# Searching crystals that contain tellurium for a given elastic constant C11

Which of these 14 crystals that contain tellurium has an elastic constant C11 of 119.6 GPa, within 2.0 GPa? We find out by calculating elastic constant C11 for one candidate after another with rVV10 in VASP.

Earlier calculations give us the formation energy for each candidate, listed here:

```
candidate,structure,formation energy (eV/atom)
ScSiTe3,P-31m,-0.6339
GeTe,R3m,-0.1255
ZrTe2,CdI2 type,-0.8355
Hf3Te5Se,R3,-0.8398
PbSb2Te2S2,R-3m,-0.3515
GeSnTe2,P4/mmm,-0.1890
ZrWTe2S2,P-6m2,-0.6041
WTe2,R3m,0.0395
WTe2,P6_3/mmc,0.0352
MoTe2,P6_3/mmc,-0.1712
ZrTeSe,P6_3mc,-0.9456
WMoTe4,P-6m2,-0.0683
Ga4TeSe3,P3m1,-0.4739
Ga2Te2Se,R-3m,-0.1958
```

So to pick the next candidate, we lean on what earlier results show for crystals that contain tellurium: those with a higher formation energy mostly have a higher elastic constant C11. Our first calculation is for ScSiTe3, and it gives 75.6 GPa. Since the result is below the target, we pick WTe2 (R3m) with its higher formation energy of 0.0395 eV/atom. That gives 119.1 GPa. So the search stops here: this crystal is the one, found after two runs.